Adjusting thickness of a film with (101) faces to reach a set mean nearest-neighbour distance for WSi2 (I4/mmm)

For WSi2 (I4/mmm), the thickness of a film with (101) faces that gives a mean nearest-neighbour distance of 2.565 Å, within 0.001 Å, is sought here with PET-OMat-S in UPET. Calculations can be carried out only at the following settings: 5.9, 8.9, 11.9 and 14.8 Å.

At 8.9 Å, the first run gives 2.575 Å. The result lies above the target, but one run cannot tell which way to move. At 14.8 Å, the second run gives 2.586 Å.

Wrong direction. At 5.9 Å, on the other side, the result is 2.565 Å. That result lies within the tolerance, so the search stops here after three runs.